Runs with PBEsol in VASP are used to find a crystal with a maximum zone-centre phonon frequency without LO shift of 701.07 cm⁻¹, within 6.00 cm⁻¹. There are 10 crystals of space group P3m1 that contain nitrogen to choose from, and they are calculated one at a time.

For each candidate, the volume per atom is already known from previous calculations. The table collects these values.

```
candidate,volume per atom (Å³)
ZrNbCN,11.507
MgHgNF,15.873
AlInSbN,21.365
MgZnNF,13.560
MgCdNF,15.291
HfTiCN,10.770
YScBN3,10.219
AlBAsN,12.358
TaV2CN2,9.401
TaVCN,9.901
```

Within crystals of space group P3m1 that contain nitrogen, the maximum zone-centre phonon frequency without LO shift is mostly lower where the volume per atom is larger. This rule from earlier results directs the search. A first calculation for MgHgNF yields a maximum zone-centre phonon frequency without LO shift of 578.40 cm⁻¹. The value is below the target. The next candidate should have a smaller volume per atom. YScBN3 has 10.219 Å³, and it gives 702.74 cm⁻¹. The result matches the target of 701.07 cm⁻¹ within the tolerance. The search ends with this crystal.